For NaNbSe2 (P6_3/mmc), the surface energy depends on the thickness of a film with (11-20) faces. Using PBEsol in VASP, we search for the thickness of a film with (11-20) faces that gives 1.13 J/m², within 0.01 J/m². Consider only 3.5, 5.3, 7 and 8.8 Å, since runs at any other setting are not possible here.

The run at 3.5 Å returns 0.91 J/m². At the outermost setting the value is too low. The remaining candidates all lie on one side, and the next is 5.3 Å. This run gives 0.94 J/m².

The last step went the right way but not far enough. The next run is at 7 Å, further on, and gives 1.09 J/m². Right direction, too small a step. At 8.8 Å the calculation gives 1.13 J/m². This lies within the tolerance, and the search ends.